Here we have 8 crystals of space group Fm-3m. We want one whose effective hole mass is 1.015 mₑ, give or take 0.040 mₑ. The runs use mBJ in VASP, one candidate at a time. We did not relax the structures again. They had been relaxed with r2SCAN before.

We already have the band gap for all candidates from earlier calculations. They are listed below.

```json
[
  {"candidate": "Ba6AsPN2", "band gap (eV)": 0.685},
  {"candidate": "Cs3Bi", "band gap (eV)": 1.101},
  {"candidate": "Cs3As", "band gap (eV)": 1.413},
  {"candidate": "Cs2TeCl6", "band gap (eV)": 3.234},
  {"candidate": "ZrHfPb2O6", "band gap (eV)": 3.565},
  {"candidate": "Cs3Sb", "band gap (eV)": 1.554},
  {"candidate": "Ca2ZrHfO6", "band gap (eV)": 4.624},
  {"candidate": "Sr6BiAsN2", "band gap (eV)": 1.005}
]
```

The band gap helps us here. In earlier results for crystals of space group Fm-3m, crystals with a larger band gap mostly also had a larger effective hole mass. We start with Cs3Bi. The result is 0.909 mₑ. This is too low. So we pick a crystal with a larger band gap: Cs3As, with 1.413 eV. It gives 1.024 mₑ. It is within the tolerance, so the search ends with this crystal.